### Thickness of a film with (001) faces and the mean nearest-neighbour distance of CaAg (Cmcm)

At which thickness of a film with (001) faces does the mean nearest-neighbour distance of CaAg (Cmcm) reach 3.0322 Å, within 0.0030 Å? Calculations with MACE-MPA-0 in MACE answer this. Only the settings 4.6, 9.1, 13.7 and 18.3 Å are available for runs.

At 18.3 Å, the first run yields 3.0388 Å. The search started from an extreme setting. That run gave a value that was too high. All remaining settings therefore lie on one side. The next choice was 9.1 Å, which gave 3.0181 Å. The target lies between the results at 9.1 Å and 18.3 Å. The next run is at 13.7 Å, between the two. It gives 3.0322 Å. This is close enough to the target of 3.0322 Å. The search stops here.